The question was at which strain along [010] under uniaxial stress the transverse strain of TiAl2 (Cmmm) reached 0.76 %, within 0.07 %. We answered it with EAM calculations in LAMMPS 22 Jul 2025. Runs were possible only at -2, -1, +1 and +2 %.

The first run was at −1 %. It gave 0.38 %.

The current value was too low. The next step followed from the fact that a crystal that is stretched in one direction usually shrinks across it. We chose −2 %. It gave 0.78 %. The result was close enough to the target of 0.76 %. The search ended after two runs.